This entry finds the share of O replaced by N at which the lattice parameter a of SiO2 (C2) reaches 6.876 Å, within 0.002 Å. Calculations with r2SCAN in VASP 6.6.1 supply each value. Runs are possible at 0, 4.17, 6.25 and 12.5 % only.

The first run, at 4.17 %, gives 6.853 Å.

The result lies below the target. A second run at 6.25 % shows the direction and gives 6.858 Å.

The last two runs, joined by a straight line, point to about 13.7 %. The search takes 12.5 %, the nearest available, and obtains 6.877 Å.

The value falls within the tolerance of the target, which ends the search.